Target: a mean nearest-neighbour distance of 2.809 Å for AuPd (R-3m), within 0.002 Å. Setting varied: biaxial strain in the (0001) plane. Method: EAM in LAMMPS 22 Jul 2025. The data set covers 0, +0.8, +1.6 and +2.4 % and no other settings.

The first run, at 0 %, gives 2.813 Å. The first run used a setting at one end of the range. Its result was too high. Only settings on one side are left. The next run uses +1.6 % and gives 2.795 Å. The runs at 0 % and +1.6 % are on either side of the target. A run at +0.8 % in between gives 2.804 Å. There is no setting within the tolerance. The target, 2.809 Å, lies between the results for 0 % and +0.8 %. No other setting falls between these two. Of the two, 0 % is closer, with 2.813 Å. A linear estimate for the target is about +0.36 %.

Below is the full list of runs, in the order they were made.

```
strain (%)  mean nearest-neighbour distance (Å)
0                                         2.813
1.6                                       2.795
0.8                                       2.804
```